The pressure needed for a set lattice parameter c of HfTiPb2O6 (P4/mmm)

Goal: the pressure at which HfTiPb2O6 (P4/mmm) has a lattice parameter c of 8.0103 Å, within 0.0070 Å. Calculations with PBE in Quantum ESPRESSO 7.5. The settings are limited to 0, 2.5, 5 and 10 GPa.

Start at 0 GPa, giving 8.0818 Å. The value is too high. Since pressure usually shortens the lattice parameters, the next setting is 5 GPa, which gives 8.0085 Å. The target of 8.0103 Å is met within tolerance, so the search stops here.